The question here is which biaxial strain in the (10-10) plane gives Si5Ge2SnC4 (P3m1) a density of 4.274 g/cm³, to within 0.010 g/cm³. Calculations with PBE, run in VASP, are used to answer it. Within this protocol, a run can be made at each of -1.5, 0, +1.5 and +3 %, and at no setting outside this list.

Run 1 is made at +1.5 %. It gives 4.182 g/cm³.
So far the result is too low. It is known that stretching a crystal usually lowers its density. The search therefore continues with 0 %, and the calculation returns 4.274 g/cm³.
The deviation from the target is now within the tolerance. The search therefore ends after two runs.